I look among 11 crystals that contain tantalum for one with a mean nearest-neighbour distance of 2.2393 Å, to within 0.0200 Å. Each candidate is calculated in turn with PBE in the unnamed code.

The mean atomic mass of each candidate, known before the search:

```
candidate   structure  mean atomic mass (u)
Na2Ta2S3O3         R3                    55
Ba2TaBiO6         R-3                    76
Ti5Ta3Si8        Pmm2                    63
Ta2V2CN3         Fmm2                    65
TaAu7           Im-3m                   195
Ta2VSi3C6        P3m1                    47
TaVO4           P-4m2                    49
ScTaPb2O6        Amm2                    74
TaVCN              Cm                    64
HfTa2Nb3N6         Cm                    75
KTi2TaO6         P4mm                    41
```

In earlier results for crystals that contain tantalum, mean atomic masses and mean nearest-neighbour distances mostly rise together, a higher mean atomic mass with a larger mean nearest-neighbour distance. That guides which candidate I try.

First candidate: ScTaPb2O6. Its mean nearest-neighbour distance comes out as 2.0528 Å. That is below the target. I move to a higher mean atomic mass and take Ba2TaBiO6 (76 u), which gives 2.1888 Å. Below target, so I go to TaAu7, with a higher mean atomic mass of 195 u, and get 2.8592 Å. Stopping the search. The rule I followed, together with the results so far, points to a mean atomic mass between 76 u and 195 u for the crystal I am after. I have no untried candidate in that window. Of everything I computed, Ba2TaBiO6 came closest, at 2.1888 Å.